Search among films that contain carbon for a target ionisation energy

The aim is to identify which of 9 films that contain carbon has an ionisation energy of 5.7 eV within 0.1 eV. Candidates are calculated one after another with HSE06@PBE in GPAW. Prior to these calculations, all structures were relaxed with PBE.

For each candidate, the band gap obtained in earlier calculations is shown below.

```
candidate       crystal structure                   film  band gap (eV)
Al2TeC(11-20)                 R3m                  5.5 Å            0.9
K2PdC2(11-20)               P-3m1                 10.4 Å            2.1
Si2SnC3(100)                 Imm2                  9.7 Å            1.0
SnC(110)              zinc blende        3.6 Å, H-capped            3.8
SiC(110)              zinc blende       10.8 Å, H-capped            2.8
Si3Pb2C5(100)                  C2                 15.0 Å            1.4
Cs2C2SN2O(100)                  –  8 Å, O at the surface            5.2
SnCO4(100)                    I-4                  9.7 Å            3.7
SiPbC2(11-20)              P6_3mc                  6.8 Å            0.9
```

In earlier results for films that contain carbon, the ionisation energy is mostly higher when the band gap is larger. The selection of candidates is based on this.

As the first candidate, SiPbC2(11-20) is calculated, and its ionisation energy comes out as 4.0 eV. This result is below the target, so a crystal with a larger band gap is taken next: K2PdC2(11-20), whose band gap is 2.1 eV. It gives 3.5 eV. The calculation of K2PdC2(11-20) does not follow the rule of thumb, as the result moved away from the target. Other factors besides the band gap are thus involved, and the search continues. A larger band gap is sought in the next candidate because the last result lies below the target. This leads to SnCO4(100), with 3.7 eV, which gives 9.7 eV. Drawing a straight line through the last two points, the target should sit near a band gap of 2.7 eV. SiC(110) is nearest among those left, with 2.8 eV, and comes out at 5.7 eV. This crystal is therefore accepted as the one looked for, and the search is concluded.